This search finds the biaxial strain in the (001) plane for which MnNiSb (half-Heusler) reaches a mean nearest-neighbour distance of 2.5613 Å, with a tolerance of 0.0010 Å. Runs use PET-OMat-S in UPET 0.3.1. Calculations can be set up at 0, +0.75, +1.5 and +2.25 % and at no other settings.

At +1.5 %, the result is 2.5766 Å. The value is too high. Since stretching a crystal usually moves its atoms apart, the next run uses 0 %, which gives 2.5613 Å. That meets the target within the tolerance. The search stops here after two runs.